# Setting the density of ZnHgSiSe2S2 (P-4) by biaxial strain in the (110) plane

For ZnHgSiSe2S2 (P-4), the biaxial strain in the (110) plane is varied until the density equals 5.259 g/cm³ within 0.020 g/cm³. Each run is a PBEsol calculation in VASP 6.6.1. Runs are available only at the following settings: -3, -1.5, 0, +1.5 and +3 %.

At -3 %, the first result is 5.632 g/cm³. Status: too high. Because stretching a crystal usually lowers its density, the search moves to 0 %, which yields 5.382 g/cm³. By a linear estimate, the target lies at about +1.5 %. Running at the nearest available setting, +1.5 %, gives 5.260 g/cm³. This meets the target. Final setting: +1.5 %. Final value: 5.260 g/cm³. Runs used: three runs.